A series of PBE calculations in VASP 6.6.1 was undertaken to establish the pressure at which the mean nearest-neighbour distance of Zr2TiVSi4 (Pmmm) lies within 0.002 Å of 2.564 Å. The available settings are limited to 0, 2.5, 5 and 7.5 GPa, and calculations at intermediate values are not possible.

The initial run was made at 0 GPa and produced 2.596 Å. Because pressure usually brings the atoms closer together, a value that is too high indicates which side of the range to pursue. The run at 2.5 GPa was chosen on that basis and yields 2.585 Å. On a straight-line estimate through the last two results, the target lies at about 7.3 GPa. The next run was therefore made at 7.5 GPa, the nearest possible setting, and gave 2.564 Å. This value agrees with the target of 2.564 Å within the tolerance, and the search ends here.